Searching crystals that contain magnesium for a target band gap

Among 11 crystals that contain magnesium, we seek one whose band gap is 2.137 eV, within 0.100 eV. Calculations with r2SCAN in the unnamed plane-wave code check the candidates one at a time.

Earlier calculations supply one number per candidate: its mean nearest-neighbour distance. The table gives these numbers.

| candidate | structure | mean nearest-neighbour distance (Å) |
|---|---|---|
| Mg5HgSe2S4 | Cm | 2.4827 |
| CaMg3 | Fm-3m | 3.2317 |
| Sr3MgO4 | Pm-3m | 2.5028 |
| MgCd3HgSe5 | Cm | 2.6222 |
| MgSi | P-1 | 2.5597 |
| CaMgCdO3 | C2/m | 2.1303 |
| Ca2MgSe3 | Cc | 2.6671 |
| CaMg2 | P6_3/mmc | 3.2548 |
| MgIn2Sn | Cmmm | 3.1792 |
| MgZnTe2 | P4/mmm | 2.9162 |
| Mg4BeSe5 | I-4 | 2.4139 |

Earlier results give a useful hint, at least for crystals that contain magnesium. The mean nearest-neighbour distances and band gaps mostly move in opposite directions. So a candidate with a larger mean nearest-neighbour distance likely has a smaller band gap. The search begins with MgSi. The calculation gives 0.000 eV. Too low. CaMgCdO3 has a smaller mean nearest-neighbour distance, namely 2.1303 Å, so it comes next. It gives 2.204 eV. That is close enough to 2.137 eV. The search among the crystals ends here.